**Which biaxial strain in the (0001) plane gives the volume per atom we want for La2SO2 (P-3m1)**

We want the biaxial strain in the (0001) plane at which La2SO2 (P-3m1) has a volume per atom of 19.27 Å³, to within 0.05 Å³. To find it we run PBEsol in Quantum ESPRESSO 7.5 at several settings. Calculations can be done at 0, +1.5, +3 and +4.5 %, and at no other setting.

The first run, at +3 %, gives 19.89 Å³. The value so far is too high. Since stretching a crystal usually gives it more volume, the next setting to try is +1.5 %, which gives 19.57 Å³. From the last two runs, a straight line predicts the target at roughly +0.1 %. The nearest setting on offer is 0 %. It yields 19.25 Å³. That meets the target of 19.27 Å³ within the tolerance, so no further runs are needed.